Goal: find, among 11 crystals that contain silicon, a crystal whose mean nearest-neighbour distance is within 0.02 Å of 1.96 Å. The mean nearest-neighbour distance of each candidate is calculated separately with rSCAN in VASP. The mean atomic mass of each candidate is already known and listed below.

```
candidate          mean atomic mass (u)
TaSi2B (P3m1)                        62
Si2GeO6 (C222)                       25
Ni3Pd3Si2Ge (P-6)                    69
SiC (zinc blende)                    20
Si4Sn5C7 (P3m1)                      49
Zr3Si5C8 (P-4)                       32
Pt4SiGe3 (Pm)                       128
Al2Si2O7 (Fd-3m)                     20
Ti3Si5C8 (P-4)                       24
Sc2Si2O7 (Fd-3m)                     23
Hf3Si5C8 (P-4)                       48
```

Earlier results show a trend for crystals that contain silicon. Those whose mean atomic mass is higher mostly have a larger mean nearest-neighbour distance, and this guides the selection.

1. First, Sc2Si2O7 is calculated. Its mean nearest-neighbour distance is 1.84 Å.
2. Since the value is below the target, the next candidate has a higher mean atomic mass: Zr3Si5C8 at 32 u, giving 1.95 Å.

This crystal meets the target of 1.96 Å, and the search stops here.